Calculations with rigid-ion Morse, done in LAMMPS, are used to find the pressure at which the volume per atom of Zn4SiGeSn2O12 (R3) comes to 9.629 Å³, within a tolerance of 0.020 Å³. For reference, the available settings are 0, 2.5, 5 and 10 GPa, and no others.

At 0 GPa, the first calculation yields 10.037 Å³. It is known that pressure lowers the volume per atom. With the current value too high, the next setting to try is 2.5 GPa, which yields 9.925 Å³. A linear estimate based on the two most recent runs points to about 9.1 GPa. Running at the nearest setting, 10 GPa, gives 9.626 Å³. The value is now close enough to 9.629 Å³, and the search ends after three runs.